## The thickness of a film with (101) faces required for a chosen mean nearest-neighbour distance in PdPt (P4/mmm)

The problem is to find the thickness of a film with (101) faces at which the mean nearest-neighbour distance of PdPt (P4/mmm) reaches 2.763 Å, within 0.002 Å. Calculations with PBE in VASP are used to answer it. Runs may be carried out at 4.6, 6.8, 9.1 and 11.4 Å, and at no other settings.

We begin at 9.1 Å, which yields 2.753 Å. The value falls short of the target, but one run does not tell us which way to proceed. We therefore try 4.6 Å, which gives 2.714 Å. The value has moved the wrong way, so the next setting, 11.4 Å, lies on the other side. It gives 2.764 Å. This value is close enough to 2.763 Å, and the search is complete after three runs.